We search 12 crystals of four elements for a Young's modulus of 199.6 GPa, within 5.0 GPa. The calculations use SevenNet-0 in SevenNet 0.13.0. One candidate is done at a time.

From earlier calculations, the volume per atom is known for every candidate. It is listed below.

| candidate | structure | volume per atom (Å³) |
|---|---|---|
| BaHfSO2 | P4/mmm | 18.208 |
| SrCaV2O6 | P4/mmm | 11.681 |
| ZrHf2SnO8 | Pmmm | 12.831 |
| Ga4SbAsP2 | P-42m | 23.286 |
| Ca2VFeO6 | P4/mmm | 11.467 |
| Ni3PtSi3Ge | Pm | 13.356 |
| NiAuPd4Sn2 | Pmmm | 16.435 |
| LaMnCoSi2 | I-4m2 | 16.736 |
| TaNbAg2O6 | R-3 | 12.569 |
| GaAuSn2O6 | R3 | 12.516 |
| Mg2TiSiO6 | R-3 | 9.828 |
| Zn6TeSeS4 | P3m1 | 22.235 |

Among crystals of four elements, earlier results link the two properties. When the volume per atom is larger, the Young's modulus is mostly lower. The choice follows this. First candidate: GaAuSn2O6, giving 79.3 GPa. Too low. Next comes a crystal with a smaller volume per atom, Mg2TiSiO6 (9.828 Å³). Result: 197.0 GPa. The tolerance is met, so this is the crystal we wanted.